### Finding a target maximum zone-centre phonon frequency without LO shift within crystals of the CsCl type that contain platinum

We search 9 crystals of the CsCl type that contain platinum for one with a maximum zone-centre phonon frequency without LO shift of 118.99 cm⁻¹ to within 4.00 cm⁻¹. Candidates are calculated one after another using PET-OMat-S in UPET.

The table below lists the known mean atomic mass of every candidate.

| candidate | mean atomic mass (u) |
|---|---|
| CoPt | 127 |
| FePt | 125 |
| TiPt | 121 |
| AlPt | 111 |
| CePt | 168 |
| MnPt | 125 |
| VPt | 123 |
| InPt | 155 |
| LiPt | 101 |

Among crystals of the CsCl type that contain platinum, a higher mean atomic mass has mostly gone together with a lower maximum zone-centre phonon frequency without LO shift in earlier results, and the choice of candidates is guided by this.

A first calculation for LiPt yields 424.30 cm⁻¹. The result lies above the target. Moving to a higher mean atomic mass, we calculate CePt (mean atomic mass 168 u) and find 81.99 cm⁻¹. A linear estimate from the last two results places the target near a mean atomic mass of 161 u. The closest remaining candidate is InPt (155 u), which yields 116.99 cm⁻¹. The search thus ends with this crystal, which meets the target within the tolerance.